The maximum zone-centre phonon frequency without LO shift of crystals of two elements: a targeted screening

This search looks among 14 crystals of two elements for one whose maximum zone-centre phonon frequency without LO shift is 1216.6 cm⁻¹ within 20.0 cm⁻¹, calculating candidates one by one with PET-OMat-S in UPET.

Earlier calculations provide the volume per atom for every candidate, as summarised below.

```
candidate  structure  volume per atom (Å³)
Cu3Pb           R-3m                  15.9
Fe4Rh           R-3m                  11.7
Hg3As2         Pn-3m                  28.4
Co6Pd          P-3m1                  11.6
ZrC           P6_3mc                  15.4
Co7W           Fm-3m                  11.3
Ge7Pb           P3m1                  26.2
Rh7W           Fm-3m                  14.2
NbW6            C2/m                  16.4
LaSe       rock salt                  28.4
FeSb          P6/mmm                  18.2
HfH2        fluorite                   8.8
Ir7Sb          Fm-3m                  15.1
CeY             R-3m                  30.9
```

For crystals of two elements, earlier results indicate that the maximum zone-centre phonon frequency without LO shift is mostly lower where the volume per atom is larger, and the search made use of this. We begin with Fe4Rh, which gives 244.2 cm⁻¹. Since the result lies below the target, we turn to a crystal with a smaller volume per atom, namely HfH2 (8.8 Å³), which yields 1213.1 cm⁻¹. The search thus ends with this crystal as the one that was sought.